At which strain along [0001] under uniaxial stress does the volume per atom of SrAl2Si2 (P-3m1) come to 22.30 Å³, within 0.03 Å³? We find out with PBEsol in GPAW 26.7.0. Only a fixed set of settings is available: -1, 0, +1 and +2 %.

We start at 0 %. The result is 22.21 Å³. Here stretching a crystal usually gives it more volume. Our result is too low, so +2 % is the sensible next step. It yields 22.50 Å³.

The linear estimate from the last two runs is about +0.6 %. The nearest setting we can use is +1 %. The result is 22.35 Å³. We find no suitable setting. The target of 22.30 Å³ falls between the results for the neighbouring settings 0 % and +1 %. Both lie outside the tolerance. Of the two, +1 % comes closest with 22.35 Å³. Interpolating in a straight line, we estimate the target at about +0.6 %.